## Finding a crystal with a chosen electron affinity among films with (001) faces

Aim: a crystal among 12 films with (001) faces with an electron affinity of 1.52 eV, within 0.10 eV. Method: HSE06@PBE in GPAW, one candidate at a time. All structures used here had first been relaxed with PBEsol. Before starting, I collect the known band gap of each candidate from earlier calculations in a table.

| candidate | crystal structure | film | band gap (eV) |
|---|---|---|---|
| MoPbO4(001) | I4_1/a | 6.0 Å | 4.43 |
| RbCl(001) | rock salt | 16.3 Å | 6.09 |
| SiGe4(001) | C2/m | 8.5 Å, H-capped | 2.03 |
| PbI2(001) | rutile | 11.8 Å | 2.46 |
| ZnSnO3(001) | C2/m | 11.8 Å | 3.24 |
| Si(001) | diamond | 10.9 Å, H-capped | 1.82 |
| SiGeO4(001) | P2_1/c | 9.4 Å | 4.49 |
| Li2HIO(001) | Pnma | 13.0 Å | 4.82 |
| ZrO2(001) | I4_1/amd | 5.3 Å | 5.59 |
| NaBr(001) | rock salt | 14.8 Å | 5.37 |
| BaCl2(001) | Pnma | 4.7 Å | 7.13 |
| MgS(001) | rock salt | 15.5 Å | 3.89 |

In earlier results for films with (001) faces, the ones with a larger band gap have mostly shown a smaller electron affinity. This guides which candidate I try next.

1. I begin with NaBr(001) and obtain an electron affinity of 1.82 eV.
2. Since the result exceeds the target, I choose ZrO2(001), with a larger band gap of 5.59 eV. It yields 1.53 eV.

This is the crystal sought. The search is complete.